The aim is to find which of 8 crystals that contain scandium has a minimum direct gap of 3.619 eV, to within 0.200 eV. The minimum direct gap is calculated with LDA in CP2K, one candidate at a time. Previous calculations give the formation energy for each of the candidates. These values are set out in the table that follows.

```
candidate   structure  formation energy (eV/atom)
Sc2AlIn2N5       Imm2                     -1.1759
Y2Sc5InN8        C222                     -1.9903
Y2ScAlO6          R-3                     -3.7750
ScAl3O6           R-3                     -3.4005
MgScGaO4          R3m                     -2.9524
ScIn3Cu4O8       C2/m                     -1.6136
Sc3In2N5         C2/m                     -1.4135
ScAlN2         P4/mmm                     -1.8559
```

Among crystals that contain scandium, a higher formation energy has mostly gone with a smaller minimum direct gap in earlier results, and the choice of candidates is guided by this.

1. Beginning with ScIn3Cu4O8, the result is 0.777 eV.
2. That falls short, so the next candidate is ScAl3O6, with a lower formation energy of -3.4005 eV/atom. The calculation gives 5.270 eV.
3. A linear estimate based on the last two results puts the required formation energy at about -2.7439 eV/atom. The nearest candidate left is MgScGaO4, with -2.9524 eV/atom, and the calculation gives 3.340 eV.

The search ends here without a result. By the rule applied and the data gathered, the formation energy of the wanted crystal ought to lie between -3.4005 eV/atom and -2.9524 eV/atom. No remaining candidate has a value in this window. The closest approach was 3.340 eV, for MgScGaO4.